This study identifies, by calculation, the strain along [11-20] under uniaxial stress required for the density of SiGe (P-6m2) to equal 3.832 g/cm³ within 0.005 g/cm³. All runs use PET-OMat-S as implemented in UPET. No settings other than -2, -1, 0, +1 and +2 % were included in the calculations.

The first calculation, at 0 %, gives 3.808 g/cm³.
The result to date is too low. It is established that stretching a crystal usually lowers its density, so the search continues with −2 %, for which a value of 3.858 g/cm³ is obtained.
A linear estimate from the two latest runs gives approximately −1.0 %. Running at the nearest available setting, −1 %, yields 3.833 g/cm³.
The result agrees with 3.832 g/cm³ to within the tolerance, so the search ends here, after three runs in total.